The aim of this part of the work was to locate the biaxial strain in the (001) plane for which the volume per atom of TiTa3Nb2C3 (Cm) equals 13.99 Å³ within a tolerance of 0.03 Å³. The calculations were carried out with r2SCAN in VASP 6.6.1. Since runs are possible only at -1, 0, +1 and +2 %, the answer is restricted to these values.

At 0 %, the initial run gives 13.78 Å³. It is known that stretching a crystal usually gives it more volume. As the current result was too low, this pointed to +1 % as the next setting, and the run there gave 13.97 Å³. This is close enough to the target of 13.99 Å³ to fall within the tolerance, which ended the search.